Screening films that contain indium for a target surface energy

Task: among 11 films that contain indium, locate one whose surface energy lies within 0.07 J/m² of 1.85 J/m². Each candidate gets its own PBE calculation in the unnamed plane-wave code. Below, the table gives each candidate with its mean nearest-neighbour distance from earlier calculations.

```
candidate	crystal structure	film	mean nearest-neighbour distance (Å)
Y3In2N5(11-20)	R-3m	6.9 Å	2.22
ScNbInC(10-10)	P6_3mc	5.6 Å	2.40
Sc3GaIn2N6(100)	C2/m	4.8 Å	2.13
Ga3InSb2As2(11-20)	P3m1	6.4 Å	2.56
GaInBAs3(11-20)	P3m1	7.9 Å	2.29
GaInSbAs(11-20)	R3m	4.4 Å	2.56
Al2Ga2InSb5(11-20)	R3m	8.9 Å	2.70
GaInSe3(11-20)	R3c	13.6 Å	2.46
ScInN2(110)	P4/mmm	11.5 Å	2.25
ScAl2InO6(001)	P2_1/c	10.3 Å	1.86
In2WO6(001)	P4_2/mnm	9.6 Å	1.97
```

Earlier results for films that contain indium show that those with a larger mean nearest-neighbour distance mostly have a lower surface energy. This guides the choice of candidates.

1. The calculation for Y3In2N5(11-20), our first pick, gives 1.73 J/m².
2. Too low. We pick Sc3GaIn2N6(100) with a smaller mean nearest-neighbour distance of 2.13 Å and obtain 1.84 J/m².

This crystal is the one the search looks for, so it stops here.